Using the unnamed code with HISS, we go through 16 films with (100) faces, one at a time, to find an ionisation energy of 6.1 eV within 0.1 eV. We took structures that had already been relaxed with HSE06. Earlier work has given us the band gap for all candidates, shown in the following table.

| candidate | crystal structure | film | band gap (eV) |
|---|---|---|---|
| Ba2HfSe4(100) | I4/mmm | 10.2 Å | 2.3 |
| Ga2O3(100) | Pbcn | 14.7 Å | 5.1 |
| InAg2BS4(100) | I-4 | 5.5 Å | 2.5 |
| SrS3(100) | Aea2 | 6.7 Å | 2.7 |
| BeAg2SnS4(100) | I-4 | 8.4 Å | 2.8 |
| ZnP2(100) | Pna2_1 | 18.4 Å | 2.4 |
| Zn2GaNO2(100) | Cmc2_1 | 14.4 Å | 3.6 |
| TeO2(100) | P2_12_12_1 | 6.4 Å | 4.3 |
| TaZn2N3(100) | Cmc2_1 | 14.6 Å | 4.0 |
| AlAgHg2S4(100) | I-42m | 11.5 Å | 2.7 |
| SrAlGaSe4(100) | P4/nbm | 7.7 Å | 3.8 |
| CdHg2Se2S(100) | Cmc2_1 | 6.4 Å | 2.6 |
| CdSn4Se5(100) | I4/m | 9.3 Å | 1.2 |
| SrB2C2(100) | I4/mcm | 10.8 Å | 2.0 |
| Sr2MgSb2(100) | Cmc2_1 | 9.5 Å | 1.2 |
| Mg2ZnCdSe4(100) | I-42m | 14.8 Å | 1.8 |

Earlier results give us a hint for films with (100) faces. Those whose band gap is larger mostly have an ionisation energy that is higher, so we pick candidates with that in mind.

First up is TaZn2N3(100). Its ionisation energy is 6.6 eV.

We need to come down, so we try a smaller band gap: Zn2GaNO2(100) at 3.6 eV, which gives 6.7 eV.

The result for Zn2GaNO2(100) moved away from the target, against the rule of thumb, so the band gap is not all that counts. The search goes on. Since the result is above the target, we pick a crystal with a smaller band gap, namely BeAg2SnS4(100) (2.8 eV). It gives 6.1 eV.

That meets the target of 6.1 eV, and this crystal is the one we were after.